Exercise: which of 10 crystals that contain vanadium has a formation energy of −0.57 eV/atom, within 0.04 eV/atom? The formation energy is calculated one candidate at a time with SevenNet-l3i5 in SevenNet.

The volume per atom of each candidate is known from earlier calculations and is listed below.

\begin{tabular}{lrr}
\hline
candidate & structure & volume per atom (Å³) \\
\hline
Ti3VSi8 & C222 & 13.81 \\
Ti4V2MoN7 & R3m & 9.48 \\
VWN2 & P4/mmm & 9.65 \\
Ta3V3C2N & P3 & 12.38 \\
VCo2NiSi2 & P2\_1/m & 11.54 \\
V4CrN5 & I4/m & 8.81 \\
ZrHfVN3 & Imm2 & 11.04 \\
TiTaV2C4 & P2/m & 9.88 \\
Ti2TaVC4 & C2/m & 10.24 \\
NbVW2 & P2/m & 15.94 \\
\hline
\end{tabular}

Among crystals that contain vanadium, a larger volume per atom mostly goes with a higher formation energy, according to earlier results. The search uses this rule.

1. We begin with V4CrN5 and obtain −0.93 eV/atom.
2. The result falls short of the target. We therefore choose ZrHfVN3, whose volume per atom is larger (11.04 Å³), and obtain −1.47 eV/atom.
3. The result for ZrHfVN3 moved away from the target, against the rule of thumb. The volume per atom is therefore not the only factor. The search continues. To bring the value up, we go to a crystal with a larger volume per atom: NbVW2, at 15.94 Å³. This gives −0.04 eV/atom.
4. A linear estimate based on the last two runs points to a volume per atom of about 14.12 Å³. Ti3VSi8, at 13.81 Å³, is the nearest remaining choice and gives −0.55 eV/atom.

The search therefore ends with this crystal.